### Search over share of Rb replaced by Cs for a chosen formation energy of Rb5Ca2As3 (I4/mmm)

The formation energy of Rb5Ca2As3 (I4/mmm) depends on the share of Rb replaced by Cs, and AM05 runs in SIESTA 5.4.2 are used to find where it reaches -0.653 eV/atom, within 0.002 eV/atom. Only the settings 0, 20, 60, 80 and 100 % are supported for runs.

A first calculation at 100 % gives -0.676 eV/atom. Only settings on one side of the first run remain, since that run sat at the end of the range and fell below the target. Running 80 % gives -0.662 eV/atom.

From the last two runs, a linear estimate places the target at about 67 %. At 60 %, the nearest setting available, the result is -0.652 eV/atom. With this result inside the tolerance, the workflow finishes after three runs.